### Matching a wanted volume per atom within a set of crystals that contain hafnium

The aim is to find, among 13 crystals that contain hafnium, a crystal whose volume per atom is 12.7 Å³ to within 0.4 Å³. Candidates are calculated one after another using SevenNet-0+D3(BJ) in SevenNet.

The mean atomic mass of each candidate is already known and is listed below.

```
candidate   structure  mean atomic mass (u)
ZrHf2S6         P-3m1                 71.17
SrHfTa2O8          Cm                 63.00
HfTi2SiO8        C2/m                 35.86
BaHfAl2O6         R32                 46.58
ZrHf2S6           R-3                 71.17
HfPtSe4          P2/m                114.91
HfWO5          Pmn2_1                 63.19
ZrHfSe4          P2/m                 97.60
HfSi2SnO8       I-4m2                 40.11
BaCaZrHfO6         Pm                 54.31
Ba2Hf2S3O3       Fmmm                 77.58
SrHfO3         I4/mcm                 62.82
Zr3HfO8         I-42m                 48.35
```

In earlier results for crystals that contain hafnium, the mean atomic mass and the volume per atom mostly rise together, so that a higher mean atomic mass tends to accompany a larger volume per atom. This informs the choice of candidate.

The search starts with ZrHf2S6 (P-3m1), and the result is 21.6 Å³. The result is too high, so a crystal with a lower mean atomic mass is taken next: HfTi2SiO8, with a mean atomic mass of 35.86 u. It gives 10.3 Å³. The straight line through the two most recent results reaches the target near a mean atomic mass of 43.36 u. BaHfAl2O6, with 46.58 u, is the closest candidate left. Its result is 10.8 Å³. The result is too low, so a crystal with a higher mean atomic mass is taken next: BaCaZrHfO6, with a mean atomic mass of 54.31 u. It gives 14.3 Å³. From the last two results, a straight line indicates a mean atomic mass of roughly 50.78 u. Zr3HfO8, whose mean atomic mass of 48.35 u is nearest among those left, gives 11.4 Å³. Result: no crystal found. Judging by the results so far and the rule that guided the search, the mean atomic mass of the sought crystal is expected to lie between 48.35 u and 54.31 u. No untried candidate lies in this interval. The closest result was 11.4 Å³, for Zr3HfO8.